Matching a wanted minimum direct gap within crystals with the cubic perovskite structure

The task: find, among 9 crystals with the cubic perovskite structure, a crystal whose minimum direct gap is 10.8 eV within 0.3 eV. We run G0W0@PBE in VASP, one candidate at a time. Before these calculations, the structures had been relaxed with PBEsol.

This table gives the known mean atomic mass for every candidate.

```
candidate  mean atomic mass (u)
NaMgF3                    20.86
AlBiO3                    56.79
AgNbO3                    49.75
SrZrO3                    45.37
CsPbCl3                   89.29
MgHfO3                    50.16
SrHfS3                    72.46
BaLiF3                    40.25
CsCaH3                    35.20
```

We can use what is known for crystals with the cubic perovskite structure. In earlier results, those with a higher mean atomic mass mostly had a smaller minimum direct gap, so that is how we pick.

Starting with SrZrO3, we get 5.3 eV. Too low, which points to a lower mean atomic mass. NaMgF3, at 20.86 u, gives 10.8 eV. This is the crystal we were after, found after two runs.